Looking for the strain along [0001] under uniaxial stress that gives BaSrBrN (R3m) the wanted band gap

Task: tune the strain along [0001] under uniaxial stress until BaSrBrN (R3m) has a band gap of 1.921 eV, within 0.008 eV. All runs are LAK in VASP 6.6.1. All geometries had been relaxed with PBEsol before this step. The available settings are limited to -1.2, 0, +1.2 and +2.4 %, and the answer must be sought among these.

Starting point +2.4 %, result 1.939 eV. Since the first run already used an extreme setting and its value was too high, the search can only move one way. 0 % is next and gives 1.849 eV. The target lies between the results at 0 % and +2.4 %, so next we tried +1.2 %, in between. It gives 1.897 eV. No setting hits the target. +1.2 % and +2.4 % are neighbours and their results bracket 1.921 eV, yet both miss the tolerance. Best of the two is +2.4 % with 1.939 eV. Interpolating linearly, the target would be reached at about +1.9 %.